## Search over pressure for a target median optical transition energy of MgSiO3 (Cmcm)

For MgSiO3 (Cmcm), the pressure is varied until the median optical transition energy is within 0.01 eV of 13.00 eV. All runs use PBEsol in GPAW. The permitted settings are 0, 1.5, 3 and 4.5 GPa. No other values can be requested.

Run 1: 0 GPa, result 12.83 eV.

3 GPa is run second. The first run used an extreme setting and gave too low a value, which leaves only settings on one side. The value for 3 GPa is 13.00 eV.

The result matches 13.00 eV within the tolerance. The search ends after two runs.